The target is a density of 5.143 g/cm³, within 0.100 g/cm³, among 11 crystals of space group P-42m. The density is obtained for one candidate at a time from PET-OMat-S+D3(BJ) calculations in UPET.

The following table gives the mean atomic mass of every candidate, which is known in advance.

| candidate | mean atomic mass (u) |
|---|---|
| CdHg3Br8 | 112.8 |
| Al2GaInN4 | 36.8 |
| AlGaIn2As4 | 78.3 |
| Ga5CuS8 | 47.8 |
| Ga5CuTe8 | 102.4 |
| CdHg3I8 | 144.1 |
| CdHg3Cl8 | 83.1 |
| Hg4TeSe2S | 140.0 |
| AlGaIn2P4 | 56.3 |
| Au2WS4 | 100.9 |
| Cu2HgI4 | 119.3 |

Earlier results for crystals of space group P-42m show that those with a higher mean atomic mass mostly have a higher density. This guides the choice of candidates.

1. A first calculation for Hg4TeSe2S yields 7.757 g/cm³.
2. Since the value is too high, a candidate with a lower mean atomic mass follows, namely AlGaIn2P4 with 56.3 u. The calculation gives 4.111 g/cm³.
3. A straight line through the last two results puts the target at a mean atomic mass of about 80.0 u. AlGaIn2As4 comes nearest among those left, at 78.3 u. It gives 5.081 g/cm³.

The result matches the target of 5.143 g/cm³, so this is the crystal that was looked for.